# Matching a required band gap within crystals of space group P2/m

Among 9 crystals of space group P2/m, the aim is a band gap of 3.902 eV (tolerance 0.200 eV). Candidates are calculated one by one using GLLB-SC in GPAW. All structures had been relaxed with PBEsol prior to these calculations.

The mean atomic mass of each candidate is already known and listed below.

| candidate | mean atomic mass (u) |
|---|---|
| GeSn3O8 | 46.4 |
| Zn2GaAgO4 | 46.5 |
| Ti3GeO8 | 28.7 |
| Pb6Te5Se | 163.3 |
| Si3SnO8 | 27.6 |
| BaSrBrN | 79.7 |
| HfSn3O8 | 55.2 |
| Si3GeO8 | 23.7 |
| YScGaInN4 | 46.8 |

Among crystals of space group P2/m, previous calculations indicate that those with a higher mean atomic mass tend to have a smaller band gap. The search uses this trend.

1. First, BaSrBrN is calculated, yielding 2.998 eV.
2. Since the value lies below the target, we choose HfSn3O8, a crystal with a lower mean atomic mass (55.2 u). It returns 3.845 eV.

This is the crystal sought, and the search ends after two runs.